At which strain along [001] under uniaxial stress does the maximum zone-centre phonon frequency without LO shift of Ba2GeO4 (I4/mmm) come to 554 cm⁻¹, give or take 2 cm⁻¹? We answer this with HSE06 runs in the unnamed code. The available settings are limited to -1, 0, +1 and +2 %, and the answer must be sought among these.

Starting point −1 %, result 559 cm⁻¹.

Since the first run already used an extreme setting and its value was too high, the search can only move one way. 0 % is next and gives 547 cm⁻¹.

Neither −1 % nor 0 % gets within the tolerance of the target, although 554 cm⁻¹ lies between their results and the two settings are neighbours. The nearer one is −1 %, with 559 cm⁻¹. A straight line through both results crosses 554 cm⁻¹ at about −0.6 %.